# Choice of pressure for a target volume per atom of TaSiC2 (P6_3mc)

Runs with PET-OMat-S in UPET determine at which pressure the volume per atom of TaSiC2 (P6_3mc) comes to 11.85 Å³, within 0.03 Å³. Only the settings 0, 3, 6, 9 and 12 GPa are accessible to the calculations.

A first run at 0 GPa gives 12.40 Å³.

As the value is too high and pressure lowers the volume per atom, the next run uses 6 GPa. The result is 12.03 Å³.

A linear estimate from the last two runs gives about 8.9 GPa. The closest setting available is 9 GPa, which yields 11.87 Å³.

This lies within the tolerance, and the search is complete.